SrLi2SiO4 (P3_121): band gap against pressure

Aim: find the pressure at which SrLi2SiO4 (P3_121) has a band gap of 5.102 eV, within 0.020 eV. Method: PBEsol, run in VASP. Runs are possible only at 0, 5, 10 and 15 GPa.

First run at 10 GPa: the result is 4.990 eV.

This falls short, but a single run gives no direction. A second run, at 0 GPa, gives 4.686 eV.

On a linear estimate the target lies at about 13.7 GPa. The nearest setting that can be used is 15 GPa. It gives 5.098 eV.

That is within the tolerance, so the search ends here.